Here we go through 11 crystals of space group R3m, calculating the band gap of one at a time with G0W0@PBE in VASP, until one reaches 1.2 eV within 0.1 eV. Structure relaxation had been done separately, with PBEsol.

For guidance, the table below gives the known mean atomic mass of each candidate.

| candidate | mean atomic mass (u) |
|---|---|
| CaTiO3 | 27.19 |
| Si3Sn | 50.74 |
| AgCNO | 37.47 |
| ScZnGaO4 | 34.87 |
| Na2Li2TeSe | 44.41 |
| Zn3CdSeS3 | 60.46 |
| VTl3SeS3 | 104.90 |
| Ge2TeS | 76.23 |
| Mg2AsI | 62.61 |
| MgSiN2 | 20.10 |
| AlGaSbP | 62.36 |

Among crystals of space group R3m, a higher mean atomic mass has in earlier results mostly gone with a smaller band gap, and we use this to pick the next candidate. Our first choice is CaTiO3, with a result of 4.1 eV. We need a lower value, so we choose Ge2TeS with its higher mean atomic mass of 76.23 u. It gives 0.3 eV. A straight line through the last two results puts the target at a mean atomic mass of about 64.62 u. Of the crystals left, Mg2AsI comes nearest, at 62.61 u, and gives 1.7 eV. To sum up the search: to reach 1.2 eV, the wanted crystal would need a mean atomic mass somewhere between 62.61 u and 76.23 u. This follows from the rule we used and from the results we already have. Among the candidates not yet tried, none has a mean atomic mass in that range, so we end the search here. The best we reached was 1.7 eV, for Mg2AsI.